The question is at which biaxial strain in the (10-10) plane the phonon-limited electron mobility at 300 K in the strained plane of AlN (wurtzite) reaches 688 cm²/(V s), within 7 cm²/(V s). Calculations with PBEsol in Quantum ESPRESSO 7.5 are used to answer it. For the mobility, the bands were fitted to HSE06 in VASP, and the electron–phonon couplings come from a GGA in Quantum ESPRESSO. It should be recorded that runs were possible at -0.5, 0, +0.5 and +1 % and at no other settings.

At 0 %, the result was 732 cm²/(V s). The value exceeds the target, and one run alone does not indicate the direction. A second run at +1 % gave 835 cm²/(V s). According to a linear estimate based on the last two runs, the target lies at about -0.43 %. The nearest possible setting is -0.5 %, and it gave 690 cm²/(V s). The target is thus met within the tolerance, and the search concludes.